Our task is to find the pressure at which SiGe7 (Cm) has a volume per atom of 21.24 Å³, within 0.05 Å³. We shall do this by running Tersoff calculations in LAMMPS. Runs are possible at 0, 1, 2 and 4 GPa, and at no other settings in between or beyond these.

At 0 GPa, the first run comes out at 22.28 Å³. With the value currently too high, we can use the fact that pressure lowers the volume per atom. This points us to 2 GPa, which gives 21.74 Å³.

If we draw a straight line through the last two results, it meets the target at roughly 3.9 GPa. We therefore run at 4 GPa, the closest available setting, and get 21.27 Å³. The result is close enough to the target value of 21.24 Å³, so no further runs are needed.